The density of Zn2PCl (P3m1) depends on the biaxial strain in the (0001) plane. Runs with PBE+D3(BJ) in ABINIT are used to find where it comes to 3.54 g/cm³, within 0.01 g/cm³. Runs can only be done at 0, +1, +2 and +3 %. Nothing in between is available.

At 0 %, the first calculation yields 3.69 g/cm³.

So far the result is too high. It is known that stretching a crystal usually lowers its density. This points to +1 % as the next setting, and it gives 3.63 g/cm³.

Right direction, but too short a step. The run at +2 %, further on, yields 3.58 g/cm³.

A straight line through the last two runs reaches the target at about +2.8 %. The nearest available setting is +3 %, which gives 3.54 g/cm³.

The target of 3.54 g/cm³ is met within the tolerance, and the search finishes after four runs.